Which of 12 crystals that contain tellurium has a band gap of 1.300 eV, within 0.090 eV? We calculate the band gap with PBE in GPAW, one candidate at a time. Before these calculations, the crystal structures had been relaxed with a different method, PBEsol. For every candidate, the mean atomic mass is already known. The table lists it.

\begin{tabular}{lr}
\hline
candidate & mean atomic mass (u) \\
\hline
Mg4TeSe2S (P3m1) & 52 \\
Mg3HgTe2S2 (P3m1) & 74 \\
Zn2BeHgTe4 (Pmm2) & 106 \\
Cd3TeSe2 (Cmc2\_1) & 104 \\
LiLaTe2O8 (I-4) & 44 \\
Bi2Sb2Te3S3 (Cm) & 114 \\
In6TeO12 (R-3) & 53 \\
Nb2Te5 (Cmmm) & 118 \\
Li2Te (antifluorite) & 47 \\
PdPtTe2Se2 (P3m1) & 119 \\
Zn2HgTe2Se (Imm2) & 111 \\
Ni4CuAgTe8 (F-43m) & 102 \\
\hline
\end{tabular}

For crystals that contain tellurium, earlier results suggest that a higher mean atomic mass usually goes with a smaller band gap. This helps us decide which candidate to try. To begin, we take Li2Te, which gives 3.307 eV. Too high. The next candidate should have a higher mean atomic mass, so we take Zn2BeHgTe4, at 106 u, and get 1.023 eV. A linear estimate from the last two results suggests a mean atomic mass of about 99 u. Among the crystals still left, Ni4CuAgTe8 is nearest, at 102 u. Its result is 0.000 eV. With Ni4CuAgTe8, the search moved away from the target despite the rule of thumb. The mean atomic mass does not decide everything, and we continue. To bring the value up toward the target, we try In6TeO12, with a lower mean atomic mass of 53 u. The result is 1.254 eV. We are now close enough to the target of 1.300 eV, and this crystal is the one we wanted.